We search for the biaxial strain in the (001) plane at which the volume per atom of SrAg2Si2 (I4/mmm) reaches 19.13 Å³ within 0.04 Å³, using PBEsol calculations in VASP. The available settings are limited to -2, -1, 0, +1 and +2 %.

Our starting point is 0 %, with a result of 19.55 Å³. So far the result is too high. From physics, stretching a crystal usually gives it more volume. This points to -2 %, and the run gives 19.10 Å³. The result meets the target of 19.13 Å³ within the tolerance, so the search stops after two runs.